The task is to determine the biaxial strain in the (001) plane that brings the density of NiRuSiGe (Pm) to 7.93 g/cm³, allowing a deviation of 0.02 g/cm³. Each run is a MACE-MPA-0 calculation in MACE 0.3.16. Consider only -3, -2, -1 and 0 %, since runs at any other setting are not possible here.

The first run, at 0 %, gives 7.89 g/cm³. The current result is too low. It is known that stretching a crystal usually lowers its density. The search therefore moves to -2 %, which gives 8.07 g/cm³. The target lies between the results at -2 % and 0 %. The next run is therefore at -1 %, between them. It gives 7.98 g/cm³. Result. Between -1 % and 0 % there is no further setting, and the target 7.93 g/cm³ lies between their results. Neither is within the tolerance. The best available choice is 0 %, which gives 7.89 g/cm³. Interpolating linearly, the target corresponds to about -0.4 %.